To locate the strain along [010] under uniaxial stress giving a mean nearest-neighbour distance of 2.0467 Å (within 0.0020 Å) for Ti2NClF2 (Pmmm), a series of PBEsol calculations was run in GPAW 26.7.0. The grid of settings comprised -3, -2, -1 and 0 % only.

A first calculation was made at 0 % and gave 2.0669 Å.

The value obtained so far was too high. Since stretching a crystal usually moves its atoms apart, the next run used -2 %, which gave 2.0455 Å. The value was within the tolerance, and the search was complete after two runs.